Calculations with r2SCAN+D3(BJ) in the unnamed code are made one candidate at a time to find which of 11 crystals of space group R3 has a band gap of 4.0 eV, within 0.1 eV.

Known values of mean atomic mass for all candidates are given below.

```
candidate	mean atomic mass (u)
ScGaIn2O6	44
Cd6Se5S	92
Mg2HfSiO6	35
Ga7As6P	69
Sc3Ga2InN6	39
In7As6P	92
Cd2AsPSe6	80
Mg6Se5S	48
Al7As6P	48
Sc2GaInO6	37
Al2GaInO6	33
```

Among crystals of space group R3, those with a higher mean atomic mass have mostly had a smaller band gap in earlier results, and the search uses this as a guide.

Candidate 1 is Cd6Se5S, and the result is 1.2 eV.

Since the value falls short of the target, a crystal with a lower mean atomic mass is chosen next. This is Mg6Se5S, at 48 u, which gives 3.5 eV.

With the result too low, the search turns to a lower mean atomic mass. Sc3Ga2InN6, with 39 u, gives 2.3 eV.

With Sc3Ga2InN6, the result moved away from the target instead of toward it. The mean atomic mass evidently does not account for everything, and the search continues. Since the value falls short of the target, a crystal with a lower mean atomic mass is chosen next. This is Al2GaInO6, at 33 u, which gives 4.1 eV.

This crystal therefore meets the criterion, and the search stops after four runs.